# Lu (hcp): mean nearest-neighbour distance as controlled by thickness of a film with (0001) faces

Target: a mean nearest-neighbour distance of 3.295 Å ± 0.005 Å for Lu (hcp). The setting varied is thickness of a film with (0001) faces, and each run is a PBE calculation in VASP. The available settings are limited to 5.5, 10.9, 16.4 and 21.9 Å.

At 21.9 Å, the starting point, the result is 3.389 Å. The first run used a setting at one end of the available range, and its value was too high. Only settings on one side therefore remain, and the next is 10.9 Å, which gives 3.369 Å.

The last step went in the right direction but not far enough, so the next run is at 5.5 Å, further on. It gives 3.297 Å. This is within the tolerance of the target, so the search ends here.